Which biaxial strain in the (001) plane gives Ga2InAs2P (Imm2) a volume per atom of 22.757 Å³, allowing 0.040 Å³? The answer comes from calculations with PET-OMAD-S+D3(BJ), run in UPET. Runs can only be done at -3, -2, -1 and 0 %. Nothing in between is available.

The first run, at 0 %, gives 22.851 Å³. The value so far is too high. Since stretching a crystal usually gives it more volume, the next run moves to −2 %, which gives 22.424 Å³. Between −2 % and 0 % the value crosses the target, so −1 % is tried next, giving 22.642 Å³. The target lies between the results for −1 % and 0 %, two neighbouring settings, but neither result is within the tolerance. The closest is 0 %, with 22.851 Å³. A straight line between the two results reaches 22.757 Å³ at about −0.4 %.